This section searches 11 crystals that contain antimony for a minimum optical phonon frequency of 18 cm⁻¹, within 3 cm⁻¹. Each candidate is calculated in turn with PBEsol in VASP 6.6.1.

The volume per atom of each candidate is known from earlier calculations. The table lists these values.

```
candidate      structure  volume per atom (Å³)
Al3Ga2Sb4P           R3m                27.120
NiCuSb2            P-3m1                17.884
MgIn2Sb               Cm                25.441
MgGeSbN             P3m1                20.459
AlIn2Sb2As         I-4m2                30.635
AlBSb2             P-4m2                23.336
Zr2AlSb3           P-4m2                22.068
B4SbAs3               Cm                14.664
In6Sb2AsP3          P3m1                28.809
NbSb2               C2/m                22.156
VOsSb       half-Heusler                18.154
```

For crystals that contain antimony, earlier results link volume per atom and minimum optical phonon frequency. A higher value of one mostly comes with a lower value of the other. The choice of candidates follows this.

1. A first calculation for MgIn2Sb yields a minimum optical phonon frequency of 48 cm⁻¹.
2. This is above the target. The next crystal is In6Sb2AsP3, whose volume per atom of 28.809 Å³ is larger. It gives 20 cm⁻¹.

This is within the tolerance. This crystal is the one sought.